At which pressure does the lattice parameter c of Sr2TiMnO6 (P4/mmm) reach 7.600 Å, within 0.007 Å? Calculations with PBEsol in GPAW 26.7.0 answer this. Runs can only be done at 0, 4, 8 and 12 GPa. Nothing in between is available.

A first run at 0 GPa gives a value of 7.654 Å. We know that pressure usually shortens the lattice parameters. With the value so far too high, the next setting to try is 8 GPa. It gives 7.556 Å. Joining the last two results by a straight line gives about 4.4 GPa for the target. At 4 GPa, the nearest setting, the result is 7.603 Å. This meets the tolerance, which ends the search after three runs.

The following table summarizes every run so far, in chronological order.

| pressure (GPa) | c (Å) |
|---|---|
| 0 | 7.654 |
| 8 | 7.556 |
| 4 | 7.603 |